Finding a target band gap for AlAs (zinc blende) by varying the biaxial strain in the (001) plane

Here we search for the biaxial strain in the (001) plane that gives AlAs (zinc blende) a band gap of 1.335 eV, with a tolerance of 0.010 eV, by running PBEsol calculations in FLEUR. Runs are available at -2.25, -1.5, -0.75 and 0 % and at no other settings.

Starting at -1.5 %, the calculation returns 1.217 eV. This falls short of the target. To find out which way to move, we make a second run at -0.75 %, which gives 1.280 eV. A straight line through the last two runs reaches the target at about -0.10 %. The nearest available setting is 0 %, which gives 1.342 eV. This result is close enough to the target, so the search stops after three runs.